Which of 12 crystals of three elements has a band gap of 6.08 eV, within 0.20 eV? We calculate the band gap with PBE0@PBE in GPAW, one candidate at a time. The geometry of each crystal comes from an earlier relaxation with PBEsol, a separate method.

The table below gives the mean atomic mass of each candidate, which we know beforehand.

| candidate | structure | mean atomic mass (u) |
|---|---|---|
| Hf5SiN8 | I-4 | 73.76 |
| Al2GaP3 | C222_1 | 36.10 |
| LuTlTe2 | R-3m | 158.64 |
| NbPO5 | P4/nmm | 29.12 |
| HfSn3O8 | Cmmm | 55.22 |
| Ca4Bi2O | I4/mmm | 84.90 |
| BPO4 | I-4 | 17.63 |
| GaAlP2 | Pmc2_1 | 39.66 |
| MgSiO3 | C2/m | 20.08 |
| CsKCl2 | R-3m | 60.73 |
| YAlN2 | R-3m | 35.98 |
| CsNaF2 | P4/mmm | 48.47 |

Earlier results tell us something helpful about crystals of three elements: those with a higher mean atomic mass mostly have a smaller band gap. We let this guide the search. Our first calculation is for Al2GaP3, with a result of 2.90 eV. We are below the target, so we go to BPO4, whose mean atomic mass of 17.63 u is lower. This gives 10.19 eV. From a linear estimate through the last two points, the target lay near a mean atomic mass of 28.04 u. The nearest candidate left was NbPO5, with 29.12 u. Its result was 6.08 eV. This crystal matches the target closely enough, and the search is complete.